### Finding the share of Ru replaced by Os at which Ru4GeSn3 (R3) reaches a target transverse speed of sound

To find out at which share of Ru replaced by Os the transverse speed of sound of Ru4GeSn3 (R3) equals 2.27 km/s to within 0.01 km/s, a series of MACE-MPA-0 calculations was run in MACE 0.3.16. Only the settings 25, 50, 75 and 100 % were available for the runs.

The search begins at 75 %, where the result is 2.35 km/s. This is too high, and one run alone does not show which way to go, so a second run was made at 25 %, which gives 2.55 km/s. A linear estimate from the last two runs puts the target near 95 %, so I chose the nearest available setting, 100 %, where the result is 2.27 km/s. This meets the target: at 100 % the result is 2.27 km/s, after three runs in total.